# Shear modulus across crystals of space group P4/mmm: locating a match

The search covers 12 crystals of space group P4/mmm. Goal: a shear modulus of 98 GPa, within 4 GPa. Each candidate is run separately with PET-OMat-S in UPET. Candidates and their volume per atom, from earlier calculations:

\begin{tabular}{lr}
\hline
candidate & volume per atom (Å³) \\
\hline
Fe6CuPt & 12.3 \\
V2AlFe3 & 11.8 \\
ReWO6 & 14.0 \\
Ba2TaInO6 & 14.9 \\
Rh6SiGe & 13.9 \\
CsLaSn2S6 & 25.9 \\
K2NbVO6 & 12.5 \\
In4CoPd & 21.2 \\
AlFeCo2 & 11.6 \\
AlCu2W & 13.4 \\
Sr6SbPN2 & 27.4 \\
NiIr3 & 13.6 \\
\hline
\end{tabular}

In earlier results on crystals of space group P4/mmm, volumes per atom and shear moduli mostly move in opposite directions: a larger volume per atom, a lower shear modulus. That guides the choice.

AlCu2W comes first, with a shear modulus of 83 GPa.

Below target, so V2AlFe3 is chosen for its smaller volume per atom of 11.8 Å³. It yields 92 GPa.

To bring the value up, the next candidate has a smaller volume per atom: AlFeCo2 (11.6 Å³). It returns 99 GPa.

At 99 GPa, AlFeCo2 is close enough to 98 GPa. This took three runs in all.